## Computational search for a given effective electron mass in crystals of four elements

The search concerns which of 8 crystals of four elements has an effective electron mass of 0.355 mₑ to within 0.020 mₑ. Candidates are evaluated one by one using WC in FLEUR MaX-R8.1. The crystal structures were not relaxed in these calculations but taken from a prior relaxation with PBE.

Values of the band gap from earlier calculations are given below for all candidates.

| candidate | band gap (eV) |
|---|---|
| Cs4HI2F (Cmmm) | 2.898 |
| AlGaInP3 (P3m1) | 0.875 |
| La2BeSnO6 (R-3) | 3.661 |
| BaSr2AsP (P4mm) | 1.053 |
| Li2TaSbO6 (R-3) | 2.885 |
| YScIn2N4 (Pmm2) | 1.250 |
| ZnGaInTe4 (I-4) | 0.800 |
| BaCa2AsP (P4mm) | 1.551 |

Earlier results for crystals of four elements show that a larger band gap mostly goes with a larger effective electron mass, and this trend is used to guide the choice of candidates.

Calculation of the first candidate, AlGaInP3, gives 0.099 mₑ.

Since this result is too low, a crystal with a larger band gap is selected next: BaCa2AsP, with 1.551 eV, which gives 0.300 mₑ.

The value falls short of the target, so a candidate with a larger band gap is chosen. For Li2TaSbO6 (2.885 eV), 0.636 mₑ is obtained.

The wanted crystal could not be located among the candidates examined. It is inferred from the results and the governing rule that its band gap lies between 1.551 eV and 2.885 eV, a range in which no untried candidate is found. Across the three runs performed, the closest value, 0.300 mₑ, was computed for BaCa2AsP.